## Finding the strain along [0001] under uniaxial stress that gives AlAs (wurtzite) a prescribed volume per atom

For AlAs (wurtzite), the volume per atom depends on the strain along [0001] under uniaxial stress. The aim is to find the setting that gives 21.451 Å³ within a tolerance of 0.020 Å³, and GFN1-xTB calculations in tblite 0.8.0 are used for this. Calculations can be carried out at the following settings only: -2, -1, 0, +1 and +2 %.

At 0 %, the calculation yields 21.689 Å³.
The next setting is fixed by the observation that stretching a crystal usually gives it more volume. As the present value is too high, the run is made at −1 %. It gives 21.576 Å³.
If the last two points are joined by a straight line, the target is met at roughly −2.1 %. At −2 %, the nearest setting that can be used, the result is 21.465 Å³.
The required value, 21.451 Å³, is reproduced within the tolerance, and the search is concluded.